**Adjusting the share of Se replaced by Te to set the maximum zone-centre vibration frequency of ZnCd3Se4 (P-43m)**

Let us ask at what share of Se replaced by Te the maximum zone-centre vibration frequency of ZnCd3Se4 (P-43m) equals 167 cm⁻¹, allowing a tolerance of 2 cm⁻¹. The answer comes from calculations with SevenNet-0, made in SevenNet 0.13.0. Only a discrete set of settings can be examined here, namely 0, 25, 50, 75 and 100 %.

At 100 %, the starting point, the result is 146 cm⁻¹.

A value that is too low at the very edge of the range leaves only one side to search. Of the settings on that side, 75 % comes next. It gives 162 cm⁻¹.

The step was in the right direction but too short. A run further on, at 25 %, gives 172 cm⁻¹.

A linear estimate from the last two runs places the target near 50 %. We take the nearest available setting, 50 %, and obtain 167 cm⁻¹.

That is within the tolerance. The answer is 50 %, with a value of 167 cm⁻¹, found after four runs.